Exercise: at which share of In replaced by Ga does the maximum zone-centre vibration frequency of InSb (zinc blende) reach 219.69 cm⁻¹, within 1.00 cm⁻¹? We answer this with calculations using r2SCAN in VASP 6.6.1. The allowed settings are 0, 25, 50, 75 and 100 %. We cannot run a calculation at any other setting.

The first run is at 75 %. It gives 215.68 cm⁻¹. The value falls short of the target. A second point is needed to see the trend. At 25 % we get 191.74 cm⁻¹.

Wrong direction. Next is 100 %, on the other side, which gives 221.89 cm⁻¹. No setting meets the tolerance. The target 219.69 cm⁻¹ falls between the results for 75 % and 100 %, which are neighbouring settings. The closer of the two is 100 %. It gives 221.89 cm⁻¹. A linear estimate puts the target at about 91 %.